Our target is a uniaxial stress of 1.0 GPa for TiPdSi2 (Pmn2_1), within 0.2 GPa. We vary the strain along [001] under uniaxial stress and calculate each setting with PET-MAD-S 1.6 in UPET. Runs are available at -1, -0.5, +0.5 and +1 % and at no other setting, so the answer must be one of these.

We start with -1 % and obtain -1.6 GPa. The value so far is too low. Since more stretching needs more tensile stress, we move to -0.5 %, which gives -0.7 GPa. We fit a straight line to the last two runs and read off about +0.44 %. The run at +0.5 %, nearest to that, gives 1.0 GPa. This is within the tolerance, so the search stops here.